### Memo: which of the films with (11-20) faces that contain arsenic meets the wanted surface energy

The question is which of 11 films with (11-20) faces that contain arsenic has a surface energy of 0.806 J/m², within 0.020 J/m². I calculate the surface energy with SevenNet-l3i5 in SevenNet 0.13.0, one candidate at a time.

Earlier calculations give the mean nearest-neighbour distance for each candidate, as follows.

```
candidate,crystal structure,film,mean nearest-neighbour distance (Å)
Al5AsP4(11-20),R3m,3.9 Å,2.3358
AlB2Sb2As(11-20),P3m1,7.6 Å,2.2053
AlGa4AsP4(11-20),R3m,5.8 Å,2.3640
CoAuAs2(11-20),P-3m1,7.7 Å,2.4106
PbAs2O6(11-20),P-31m,7.5 Å,1.8699
Ga2In3AsP4(11-20),R3m,8.2 Å,2.4492
CoAgAs2(11-20),P-3m1,5.7 Å,2.4089
Ga3As2P(11-20),P3m1,3.9 Å,2.3648
GaIn2As3(11-20),P3m1,4.2 Å,2.5462
Ga2SbAs(11-20),P3m1,10.6 Å,2.5054
In3As2P(11-20),P3m1,6.4 Å,2.6258
```

Earlier results for films with (11-20) faces that contain arsenic show that those with a larger mean nearest-neighbour distance mostly have a lower surface energy. This relation guides the choice among the candidates.

The first calculation, for CoAgAs2(11-20), gives a surface energy of 0.890 J/m². That is too high, so the next candidate should have a larger mean nearest-neighbour distance. I chose Ga2SbAs(11-20), whose mean nearest-neighbour distance is 2.5054 Å. It gives 0.410 J/m². A straight line through the last two results puts the target at a mean nearest-neighbour distance of about 2.4258 Å. Of the remaining candidates, CoAuAs2(11-20) comes nearest (2.4106 Å), and it gives 0.801 J/m². The result meets the target value 0.806 J/m², so this is the crystal I was looking for.